## Pressure needed for a given density in Ca2FeMoSi2 (P-4m2)

The density of Ca2FeMoSi2 (P-4m2) is to be brought to 4.006 g/cm³, within 0.050 g/cm³, by varying the pressure. Each run is a SevenNet-0 calculation in SevenNet. The accessible settings are limited to 0, 1.5, 3 and 6 GPa.

The first run, at 0 GPa, gives 3.872 g/cm³. The result so far is too low. As pressure raises the density, the search moves to 3 GPa, which yields 4.231 g/cm³. A linear estimate from the last two runs gives about 1.1 GPa. The next run uses the nearest setting, 1.5 GPa, and gives 4.115 g/cm³. The target 4.006 g/cm³ lies between the results of the neighbouring settings 0 GPa and 1.5 GPa, yet both miss the tolerance. Closest: 1.5 GPa, giving 4.115 g/cm³. Linear interpolation puts the target at about 0.8 GPa.